Which biaxial strain in the (010) plane gives PdPt3Si3Ge (Pm) a volume per atom of 15.15 Å³, to within 0.01 Å³? AM05 runs in VASP settle this. Runs are possible only at the following settings: -0.5, 0, +0.5 and +1 %.

Starting at 0 %, the result is 15.03 Å³.

+1 % is chosen next, because the value is too low and stretching a crystal usually gives it more volume. It gives 15.15 Å³. The result is close enough to 15.15 Å³, and the search is complete after two runs.